# A step-by-step search among crystals that contain caesium for a target formation energy

The target is a formation energy of -1.65 eV/atom, with a tolerance of 0.06 eV/atom. There are 13 crystals that contain caesium to choose from. We calculate them one at a time, with PBE+U in VASP. Before starting, look at the mean atomic mass. The table gives it for all candidates.

| candidate | mean atomic mass (u) |
|---|---|
| CsMnF5 (Pmc2_1) | 40.41 |
| Cs3Mn2NiO6 (P1) | 55.27 |
| Cs3K3FeO4 (P6_3mc) | 57.81 |
| CsMg2V3O10 (P4/mmm) | 30.90 |
| Cs2K4Mn2O5 (P4_2/mnm) | 47.08 |
| CsGdCdTe3 (Cmcm) | 130.89 |
| CsKCoF5 (Cmcm) | 40.74 |
| Cs2NaCr3F12 (R-3m) | 37.38 |
| Cs2K4Ni2O5 (P4_2/mnm) | 47.66 |
| Cs2V2CrO8 (Pba2) | 42.13 |
| Cs4MnNi3F12 (R-3m) | 49.53 |
| CsRb2Co2F7 (Fmmm) | 46.22 |
| CsVCuO4 (P31c) | 44.48 |

Here is a useful pattern from earlier results. Among crystals that contain caesium, the formation energy is mostly higher when the mean atomic mass is higher. This guides the search.

The search starts at Cs2NaCr3F12. There the formation energy is -3.12 eV/atom.

The target is higher than this. We move to a crystal with a higher mean atomic mass. That is Cs3K3FeO4, at 57.81 u. The result is -1.29 eV/atom.

A linear estimate from the last two results places the target near a mean atomic mass of 53.79 u. The closest remaining candidate is Cs3Mn2NiO6, at 55.27 u, giving -1.68 eV/atom.

This crystal fits. The search is over.